## A target band gap among crystals that contain nitrogen

This search looks for a band gap of 3.567 eV, within 0.090 eV, among 11 crystals that contain nitrogen. Each candidate is calculated in turn with LDA in VASP 6.6.1. The crystal structures were relaxed beforehand with r2SCAN.

The mean atomic mass is already known for every candidate, as listed below.

```
candidate    structure  mean atomic mass (u)
Zn2PbN2           P2/m                 73.19
GeSnN2            Ima2                 54.84
CdCN2             R-3m                 38.11
TaMo3N4           P2/m                 65.60
Ti2RuMoN2         Imm2                 53.46
AlBN2             P3m1                 16.45
ZrMoN2            P3m1                 53.80
Al5GaP4N2           Cm                 29.71
ZrHfTi2NbN5       Imm2                 52.84
Ge3N4           P6_3/m                 39.13
ScAlN2          P4/mmm                 24.99
```

In earlier results for crystals that contain nitrogen, a higher mean atomic mass usually accompanies a smaller band gap. Candidates are chosen with this in mind.

We start with GeSnN2, which gives 0.732 eV. The result undershoots. A lower mean atomic mass should help, so we take AlBN2 (16.45 u). It returns 3.573 eV. It matches 3.567 eV within the tolerance. The search ends after two runs.